### Search over biaxial strain in the (001) plane for a target volume per atom in MnCoP (Pnma)

The objective was a volume per atom of 11.00 Å³ (tolerance 0.02 Å³) for MnCoP (Pnma), adjusted through the biaxial strain in the (001) plane. Runs were done in MACE 0.3.16 with MACE-MPA-0. No runs could be made outside the settings -2.25, -1.5, -0.75 and 0 %.

The starting point was 0 %. The result was 11.27 Å³. The last result was too high. The next setting, -0.75 %, was chosen on the side indicated by the fact that stretching a crystal usually gives it more volume. It gave 11.14 Å³.

By linear estimate from the two latest runs, the target lay near -1.56 %. The next run used -1.5 % and gave 11.01 Å³. This satisfied the target value, 11.00 Å³, within the tolerance. The search was stopped after three runs.